Here the aim is to adjust the pressure until the minimum direct gap of PbTiO3 (cubic perovskite) comes within 0.006 eV of 1.675 eV. Each run is a calculation with PBE in Quantum ESPRESSO 7.5. In the present case, a calculation can be run at 0, 4, 8 and 16 GPa only.

A first calculation is made at 4 GPa. The result is 1.647 eV.

We are below the target, and from one result we cannot yet tell the direction. We therefore calculate at 0 GPa as well, with the result 1.672 eV.

With this result the target is met within the tolerance. In total the search required two runs.